For Cs2Pb2Br3Cl3 (P4mm), we search for the pressure that gives a volume per atom of 38.1 Å³ within 0.1 Å³. The calculations use PET-MAD-S 1.6 in UPET. Calculations are possible at 0, 0.5, 1 and 2 GPa and at no intermediate or further settings.

The search begins at 0 GPa, where the result is 39.3 Å³.

The current result is too high. It is known that pressure lowers the volume per atom. The search accordingly steps to 0.5 GPa, where the value becomes 38.4 Å³.

The result approaches the target but does not reach it. A run further on, at 2 GPa, gives 36.4 Å³.

With the target between the values at 0.5 GPa and 2 GPa, we choose 1 GPa in between and get 37.7 Å³.

Since 0.5 GPa and 1 GPa are adjacent settings whose results lie on either side of 38.1 Å³, and neither lies within the tolerance, the search stops here. It reports 0.5 GPa as the closest, with 38.4 Å³, and estimates from a straight line that the target corresponds to about 0.71 GPa.